**Finding the strain along [0001] under uniaxial stress that gives Zn2SeS (P3m1) the wanted volume per atom**

We want the strain along [0001] under uniaxial stress at which Zn2SeS (P3m1) has a volume per atom of 22.10 Å³, to within 0.01 Å³. To find it we run MACE-MPA-0 in MACE at several settings. Runs are possible only at -1, -0.5, 0, +0.5 and +1 %.

We start at 0 % and get 21.98 Å³.
Our last value was too low, and since stretching a crystal usually gives it more volume, we know where to look next. The run at +0.5 % gives 22.04 Å³.
Drawing a straight line through the last two points puts the target near +1.00 %. So we go to +1 %, which gives 22.10 Å³.
The result lies within the tolerance, and we stop the search at this point.